At which biaxial strain in the (10-10) plane does the maximum zone-centre phonon frequency without LO shift of TeO3 (R-3c) reach 831 cm⁻¹, within 2 cm⁻¹? This is answered with r2SCAN calculations in the unnamed code. The accessible settings are limited to -1.6, -0.8, 0, +0.8 and +1.6 %, and no intermediate values can be run.

The search starts at 0 %, which gives 847 cm⁻¹. To find the direction, a second run is made at +1.6 %, because the first value is too high. The result is 828 cm⁻¹.

Since the results at 0 % and +1.6 % bracket the target, +0.8 % is tried next and gives 837 cm⁻¹. Between the neighbouring settings +0.8 % and +1.6 % lies the target of 831 cm⁻¹, but neither result is within the tolerance. The nearest result belongs to +1.6 %, at 828 cm⁻¹. Interpolating linearly between the two gives about +1.33 % as the point where the target would be reached.

Listed in the following table are all runs, in the order they were made.

```json
[
  {"strain (%)": 0, "max. phonon at Γ, no LO shift (cm⁻¹)": 847},
  {"strain (%)": 1.6, "max. phonon at Γ, no LO shift (cm⁻¹)": 828},
  {"strain (%)": 0.8, "max. phonon at Γ, no LO shift (cm⁻¹)": 837}
]
```